The aim is to find the biaxial strain in the (001) plane at which Pt2SiSn (Pmn2_1) attains a volume per atom of 16.78 Å³ (tolerance 0.03 Å³). Calculations with PET-OMAD-S in UPET 0.3.1 are used to answer this. Calculations are available only at the following settings: -2, -1, 0, +1 and +2 %.

Starting at 0 %, the value obtained is 16.95 Å³. At this stage the result is too high. It is known that stretching a crystal usually gives it more volume. The search therefore moves to -1 %, where the value is 16.79 Å³. With this result inside the tolerance, the search stops.